Among 12 crystals that contain germanium, we seek one with an electronic permittivity of 4.84, allowing a deviation of 0.20. Each candidate is calculated separately with PBEsol, using VASP 6.6.1. For each candidate, the minimum direct gap is already available from earlier calculations and is collected in the table that follows.

```json
[
  {"candidate": "HfGeO4", "structure": "I-4m2", "minimum direct gap (eV)": 3.39},
  {"candidate": "ZrGeO4", "structure": "I-4m2", "minimum direct gap (eV)": 3.39},
  {"candidate": "Ti3GeO8", "structure": "P2", "minimum direct gap (eV)": 2.45},
  {"candidate": "HfGeO4", "structure": "P2_1/c", "minimum direct gap (eV)": 2.61},
  {"candidate": "Li8GeSnO8", "structure": "Amm2", "minimum direct gap (eV)": 3.21},
  {"candidate": "HfSi3Ge2N8", "structure": "C2", "minimum direct gap (eV)": 1.97},
  {"candidate": "TlAgGeF6", "structure": "F-43m", "minimum direct gap (eV)": 2.86},
  {"candidate": "Ti2GeO6", "structure": "C2", "minimum direct gap (eV)": 3.86},
  {"candidate": "HfGe3O8", "structure": "P2/m", "minimum direct gap (eV)": 1.52},
  {"candidate": "Hf2TiGeO8", "structure": "P2", "minimum direct gap (eV)": 3.09},
  {"candidate": "SiGe5N8", "structure": "R-3m", "minimum direct gap (eV)": 2.13},
  {"candidate": "TiGeO4", "structure": "F-43m", "minimum direct gap (eV)": 4.45}
]
```

Among crystals that contain germanium, earlier results indicate that a larger minimum direct gap mostly goes with a lower electronic permittivity, so the search was steered by the minimum direct gap of each candidate. The search starts with SiGe5N8, whose electronic permittivity comes out at 6.56. The result is too high. A crystal with a larger minimum direct gap is chosen next, namely Li8GeSnO8, with 3.21 eV, and the calculation gives 3.17. A straight line through the last two results puts the target at a minimum direct gap of about 2.68 eV. Of the candidates left, HfGeO4 (P2_1/c) comes closest, with 2.61 eV, and gives 4.74. That result matches the target of 4.84, so this crystal is the one that was sought.